Which of these 8 single layers that contain sulfur has a band gap of 2.466 eV, within 0.080 eV? We find out by calculating one candidate after another with PBE+D3 in GPAW. Here is the mean nearest-neighbour distance of each candidate, known from earlier calculations:

\begin{tabular}{lr}
\hline
candidate & mean nearest-neighbour distance (Å) \\
\hline
BiSbS3 & 2.7443 \\
GaS & 2.3631 \\
As2Te2S & 2.7380 \\
Ga2Te2S & 2.6426 \\
GaInS2 & 2.4537 \\
Ga2SeS & 2.4253 \\
Bi2Te2S & 2.9795 \\
In2Te2S & 2.8057 \\
\hline
\end{tabular}

Earlier results for single layers that contain sulfur show that those with a larger mean nearest-neighbour distance mostly have a smaller band gap. That guides the choice here.

Starting with As2Te2S, we get a band gap of 0.736 eV.

Too low, so we go to a smaller mean nearest-neighbour distance: GaS (2.3631 Å), which gives 2.442 eV.

That matches the target of 2.466 eV, so this crystal is the one, found after two runs.